It is asked at which pressure the density of ScAlO3 (C2/c) reaches 4.389 g/cm³, within 0.010 g/cm³. The question is answered by calculations with r2SCAN in the unnamed code. The settings open to calculation are restricted to 0, 4, 8 and 12 GPa.

At 0 GPa, the first run yields 4.229 g/cm³. Because the current result is too low and pressure raises the density, the search proceeds to 8 GPa. The value found there is 4.382 g/cm³. With this result the target of 4.389 g/cm³ is reached within the tolerance, and the search is ended.